A volume per atom of 11.420 Å³, to within 0.100 Å³, is the aim of a search among 11 crystals with the cubic perovskite structure. Candidates are calculated one at a time with WC in GPAW 26.7.0. The mean atomic mass of each candidate is already known and is listed below.

\begin{tabular}{lr}
\hline
candidate & mean atomic mass (u) \\
\hline
PbZrO3 & 69.28 \\
BaLiF3 & 40.25 \\
KZnF3 & 32.29 \\
LaAgO3 & 58.96 \\
BaTaO3 & 73.26 \\
CaTiO3 & 27.19 \\
SrRuO3 & 47.34 \\
NaNbO3 & 32.78 \\
LaGaO3 & 51.33 \\
LaAuO3 & 76.78 \\
TiGeO3 & 33.70 \\
\hline
\end{tabular}

It is known from earlier results for crystals with the cubic perovskite structure that the volume per atom is mostly larger when the mean atomic mass is higher. The search is directed accordingly.

The search starts with PbZrO3, giving 14.120 Å³. Too high a value is obtained, so the search moves to a lower mean atomic mass. For CaTiO3, with 27.19 u, the result is 11.400 Å³. The crystal sought is thus found after two runs.